### Tuning the density of Zn2Cd4PdPt (Pmm2) by share of Zn replaced by Mg

For Zn2Cd4PdPt (Pmm2), the share of Zn replaced by Mg is varied until the density comes to 10.2 g/cm³ within 0.1 g/cm³. Method: PBE, program: the unnamed code. The available settings are limited to 0, 25, 50, 75 and 100 %.

The first run is made at 50 %. Result: 9.5 g/cm³. Too low, but one run does not show which way to go. At 100 %, 8.8 g/cm³ is obtained. The last step went the wrong way, so 25 %, on the other side, is tried next. It gives 9.9 g/cm³. A straight line through the last two runs reaches the target at about 5 %. The nearest available setting, 0 %, gives 10.2 g/cm³. This is within the tolerance, and the search ends.

The runs are summarised in the following table, in order of execution.

```
share replaced (%)  density (g/cm³)
50                              9.5
100                             8.8
25                              9.9
0                              10.2
```